## Ta2NbVO10 (Amm2): adjusting pressure to reach a set mean nearest-neighbour distance

The mean nearest-neighbour distance of Ta2NbVO10 (Amm2) should come to 1.804 Å, within 0.002 Å. The pressure that achieves this is sought with PBE in VASP 6.6.1. At 0, 5, 10, 15 and 20 GPa a run is possible, and at no other setting.

At 0 GPa, the first result is 1.826 Å.
So far the result is too high, and pressure usually brings the atoms closer together. That points to 10 GPa, which gives 1.805 Å.
That is within the tolerance of the target, so the search ends.